Goal: find the pressure that brings the density of ZrTaPb2O6 (P4/mmm) to 9.901 g/cm³, give or take 0.030 g/cm³. Method: r2SCAN, code: VASP 6.6.1. Runs are possible only at 0, 4, 8 and 12 GPa.

A first calculation at 0 GPa yields 9.336 g/cm³. The value so far is too low. Since pressure raises the density, the next setting to try is 4 GPa, which gives 9.531 g/cm³.

Drawing a straight line through the last two points puts the target near 11.6 GPa. So we go to 12 GPa, which gives 9.885 g/cm³. That is close enough to 9.901 g/cm³ to count, so the search ends after three runs.